Here the question is which of 12 crystals that contain hafnium reaches a mean nearest-neighbour distance of 2.60 Å, within 0.03 Å. The candidates are calculated with PBEsol in GPAW 26.7.0, one at a time.

The table below gives the known mean atomic mass of each candidate.

| candidate | structure | mean atomic mass (u) |
|---|---|---|
| ZrHfGe2O8 | P422 | 45.25 |
| HfTaNbSi6 | P2 | 68.98 |
| HfTiGe2 | R-3m | 92.90 |
| HfTi2Nb3C6 | C2/m | 52.08 |
| Sr2ZrHfO6 | P4/mmm | 54.09 |
| Hf2NbSnO8 | Amm2 | 58.05 |
| Zr2HfWC4 | Cm | 74.10 |
| Y4Hf2TiSnO14 | C2/m | 50.14 |
| Zr2HfSiO8 | Amm2 | 43.08 |
| HfTi2TaSi8 | Pm | 56.65 |
| SrHf2PbO6 | Pmm2 | 74.78 |
| Hf3TaC4 | Pm-3m | 95.56 |

Earlier results for crystals that contain hafnium show that those with a higher mean atomic mass mostly have a larger mean nearest-neighbour distance, and this guides the choice of candidates. For the first candidate, Zr2HfSiO8, the mean nearest-neighbour distance is 1.91 Å. As the value falls short of the target, a crystal with a higher mean atomic mass is chosen next. This is HfTiGe2, at 92.90 u, and the result is 2.60 Å. With this result the search ends: this crystal is the one that was looked for.